Among 15 crystals that contain arsenic, we look for one that reaches a transverse speed of sound of 2.46 km/s, within 0.05 km/s, calculating each candidate with SevenNet-l3i5 in SevenNet 0.13.0.

Earlier calculations give the mean nearest-neighbour distance of each candidate, as the following table lists.

| candidate | mean nearest-neighbour distance (Å) |
|---|---|
| Al4As3P (Pmm2) | 2.429 |
| Ga2In3As5 (C2) | 2.553 |
| AlGa3In2Sb3As3 (P1) | 2.592 |
| ZnHgAsBr (P3m1) | 2.595 |
| Al6As5P (P3m1) | 2.451 |
| In3As2P (Imm2) | 2.618 |
| Cr3NiAs4 (P-3m1) | 2.489 |
| ScAlAs2 (P4/mmm) | 2.701 |
| Al3InSb2As2 (Pmm2) | 2.597 |
| ZnSnAs2 (I-42d) | 2.541 |
| Al3BSb3As (R3m) | 2.488 |
| Al10GaInAs12 (Amm2) | 2.489 |
| KNa2AsO4 (I-42m) | 2.016 |
| AlNi5As (P4/mmm) | 2.410 |
| V6AlAs (Pm-3) | 2.459 |

The choice follows a trend from earlier results for crystals that contain arsenic: those with a larger mean nearest-neighbour distance mostly have a lower transverse speed of sound.

For AlNi5As, the first candidate, the calculated transverse speed of sound is 2.71 km/s.

A larger mean nearest-neighbour distance should bring the value down, so we try Al3BSb3As (2.488 Å) and find 2.43 km/s.

This crystal is therefore the one the search looks for.